**Lattice parameter a of Cd2AsI (P-6m2) as a function of pressure**

For Cd2AsI (P-6m2), the pressure is sought that gives a lattice parameter a of 4.096 Å, with a tolerance of 0.003 Å. All runs use PBEsol in GPAW 26.7.0. The available settings are limited to 0, 0.5, 1 and 2 GPa, and each run uses one of these.

Run 1, at 2 GPa, gives 4.041 Å.

At this stage the result is too low, and pressure usually shortens the lattice parameters. Setting 0.5 GPa is therefore run next. It gives 4.081 Å.

The last two runs, joined by a straight line, place the target at about -0.06 GPa. At 0 GPa, the nearest setting available, the result is 4.096 Å.

This meets the target of 4.096 Å within the tolerance, and the search stops here.